**Locating a crystal with a specified formation energy among crystals that contain cadmium**

Of 14 crystals that contain cadmium, the aim was to identify one with a formation energy of -1.94 eV/atom, to within 0.03 eV/atom. The formation energy was obtained with PBEsol in GPAW 26.7.0, candidate by candidate. The table below gives the mean atomic mass of every candidate, which was known beforehand.

```
candidate     structure  mean atomic mass (u)
NaCd13            Fm-3c                 106.0
CsYCdN2           P-4m2                  72.4
Cd4Te2SeS          C2/m                 102.0
CdSnAsP             R3m                  84.3
CdHg2Te2S          Imm2                 133.5
Na2CdSiS4         I-42m                  39.3
Zn3CdTe2SeS        Amm2                  84.3
Cd4Te3S           P-43m                 108.1
YCdPt              I4mm                 132.1
MgZnCd2Se2S2       P3m1                  67.1
Zn3CdTe2S2         Amm2                  78.5
InCd2PO2         I4/mmm                  67.1
Cd2HgF6            C2/c                  59.9
Lu4CdPd           F-43m                 153.1
```

Earlier results for crystals that contain cadmium showed that those with a higher mean atomic mass mostly had a higher formation energy, and this guided the choice of candidates.

The search began with Lu4CdPd, which gave -0.45 eV/atom.

This was too high, so a crystal with a lower mean atomic mass was tried next: Cd2HgF6, with a mean atomic mass of 59.9 u. It gave -1.92 eV/atom.

This crystal met the target within the tolerance, which concluded the search after two runs.